For HfGe2SnO8 (I-4), the strain along [001] under uniaxial stress is sought at which the uniaxial stress equals -2.20 GPa to within 0.30 GPa. The runs use SevenNet-l3i5 in SevenNet. Calculations can be done at -1.6, -0.8, +0.8 and +1.6 % and at no other setting.

At -1.6 %, the first run gives -3.05 GPa.

It is known that more stretching needs more tensile stress. With the current value too low, the search continues at +0.8 %, which yields 1.38 GPa.

A linear estimate from the last two runs puts the target at about -1.14 %. The nearest available setting, -0.8 %, gives -1.48 GPa.

The search ends without a setting within the tolerance. Between -1.6 % and -0.8 %, which are adjacent, the result crosses -2.20 GPa, and -0.8 % comes closest with -1.48 GPa. Interpolating linearly between them gives roughly -1.17 %.